Among 12 films with (10-10) faces, we looked for an electron affinity of 2.563 eV to within 0.080 eV, calculating one candidate at a time with LDA in CP2K 2026.2. All calculations started from structures that had been relaxed with r2SCAN.

Each candidate's band gap had been calculated earlier. These values are given below.

```
candidate	crystal structure	film	band gap (eV)
Al5GaN6(10-10)	P31m	4.7 Å	2.0
MgO(10-10)	wurtzite	11.4 Å	2.6
Al2GaB3N6(10-10)	P31m	8.6 Å	2.8
MgTe(10-10)	wurtzite	15.8 Å	2.2
CsCaBr3(10-10)	P6_3/mmc	13.4 Å	4.1
Ge3Sn(10-10)	P-3m1	3.6 Å, H-capped	1.2
ZrSiC2(10-10)	P6_3mc	8.5 Å	0.2
AlGaInAs3(10-10)	P6_3mc	10.6 Å	0.8
SiC(10-10)	P6_3mc	5.3 Å, H-capped	3.2
Cs2ScCoBr6(10-10)	P-3m1	6.6 Å	0.6
InSb(10-10)	wurtzite	15.9 Å	0.3
ZnTe(10-10)	P6_3mc	7.4 Å	1.5
```

We used a trend from earlier results for films with (10-10) faces: those with a larger band gap mostly have a smaller electron affinity. The first candidate was MgTe(10-10), and its electron affinity came out as 3.869 eV. Since the result was too high, we chose CsCaBr3(10-10), with a larger band gap (4.1 eV). Its result was 2.219 eV. Too low. The next candidate, Al2GaB3N6(10-10), had a smaller band gap of 2.8 eV and came out at 2.614 eV. So this was the crystal in question, found after three runs.